Our task is to find the shear strain between [001] and [100] that brings the minimum direct gap of MgZnO2 (P4/mmm) to 3.49 eV, within 0.01 eV. Each trial is a calculation with r2SCAN, run in VASP. Only a fixed set of settings can be run: 0, +1.5, +3 and +4.5 %.

The first run, at 0 %, gives 3.68 eV. The first setting tried was the outermost one available. The value it produced was too high. Only one direction is left open. The next run uses +3 % and returns 3.56 eV. A linear estimate from the last two runs puts the target at about +4.7 %. The closest setting we can use is +4.5 %, and it gives 3.49 eV. This is within the tolerance of the target, so the search ends after three runs.

Here are all the runs from this text, set out in order. The first row is the first run made.

| strain (%) | minimum direct gap (eV) |
|---|---|
| 0 | 3.68 |
| 3 | 3.56 |
| 4.5 | 3.49 |